### A target formation energy among crystals that contain zirconium

Among 11 crystals that contain zirconium, the aim is to find a crystal with a formation energy of -3.4290 eV/atom, within 0.1000 eV/atom. Each candidate is calculated in turn, using PBE in VASP.

For each candidate, the mean nearest-neighbour distance is known from previous calculations. The values are as follows.

| candidate | structure | mean nearest-neighbour distance (Å) |
|---|---|---|
| ZrHfNb2N4 | Pmmm | 2.234 |
| ZrTiC2 | P-6m2 | 2.087 |
| ZrPtSi | Pnma | 2.589 |
| ZrHfNb2S8 | P2/m | 2.592 |
| ZrNbCu2 | Amm2 | 2.606 |
| Zr3Mn | P4/mmm | 2.864 |
| ZrTiSe4 | P2_1/m | 2.634 |
| SrZr2PbO6 | Amm2 | 2.142 |
| Ba3ZrHf2O9 | P-3m1 | 2.277 |
| Zr3HfSi4 | Pmm2 | 2.725 |
| Zr3HfO8 | P-4m2 | 2.076 |

Among crystals that contain zirconium, earlier results show that those with a larger mean nearest-neighbour distance mostly have a higher formation energy. This guides the choice of the next candidate. For ZrTiSe4, the first crystal calculated, the formation energy is -1.1171 eV/atom. This is too high, so the next candidate should have a smaller mean nearest-neighbour distance. The choice is SrZr2PbO6, whose mean nearest-neighbour distance is 2.142 Å, and it gives -2.8904 eV/atom. With the last result too high, Zr3HfO8 is chosen next for its smaller mean nearest-neighbour distance of 2.076 Å. Its calculation gives -3.4448 eV/atom. The result matches the target of -3.4290 eV/atom within the tolerance, so the search stops with this crystal.